**Finding the biaxial strain in the (001) plane that gives NaCl (rock salt) a chosen strain normal to the plane**

Here the biaxial strain in the (001) plane serves as the setting to be tuned. The goal is a strain normal to the plane of -0.510 % for NaCl (rock salt), within 0.050 %, as calculated with optB88-vdW in VASP. Only the settings -1.5, -0.75, +0.75 and +1.5 % are accessible in the calculations.

A first calculation is made at -1.5 %. It yields 0.548 %.

The last result was too high. The correction follows from the fact that a crystal that is stretched in a plane usually gets thinner across it. The next run was made at +0.75 %. This gave -0.261 %.

Following a straight line through the two latest results, the target should lie near +1.44 %. The run is made at +1.5 % and yields -0.522 %.

The target was -0.510 %, and this result lies within the tolerance. The search therefore ends.